The candidates are 11 crystals that contain yttrium. The goal is an effective electron mass of 0.537 mₑ, within 0.030 mₑ. We calculate the effective electron mass of one candidate after another, with r2SCAN in VASP. We already have the minimum direct gap of each candidate from earlier calculations. They are listed below.

| candidate | minimum direct gap (eV) |
|---|---|
| YScIn2N4 (Pm) | 1.6 |
| YSc2In3N6 (Cm) | 1.5 |
| Y2Te2Se (P-6m2) | 1.7 |
| Y2ScGaN4 (Cm) | 1.7 |
| YTlSe2 (I4/mcm) | 1.9 |
| YSc2InN4 (Pmm2) | 1.2 |
| YAlIn2N4 (Pmm2) | 0.8 |
| YAl2Ga3N6 (P-4m2) | 2.2 |
| Y3Ta2Al3O14 (C2) | 4.0 |
| Lu2YAlO6 (R-3) | 4.6 |
| LiYSO (P3m1) | 3.0 |

We choose by minimum direct gap. For crystals that contain yttrium, a larger minimum direct gap has mostly gone with a larger effective electron mass.

First candidate: YSc2In3N6. Result: 0.171 mₑ. That is too low. So a crystal with a larger minimum direct gap is next: YAl2Ga3N6, with 2.2 eV. It gives 0.285 mₑ. A linear estimate from the last two results gives a minimum direct gap of about 3.7 eV. The closest remaining candidate is Y3Ta2Al3O14 (4.0 eV). Its result is 1.827 mₑ. The value is too high. A smaller minimum direct gap should help, so we try LiYSO (3.0 eV). It gives 0.806 mₑ. Step back over the results. The rule and the values so far bound the minimum direct gap from 2.2 eV to 3.0 eV. No untried candidate fits inside these bounds. Best value reached: 0.285 mₑ, for YAl2Ga3N6. Runs made in total: four runs.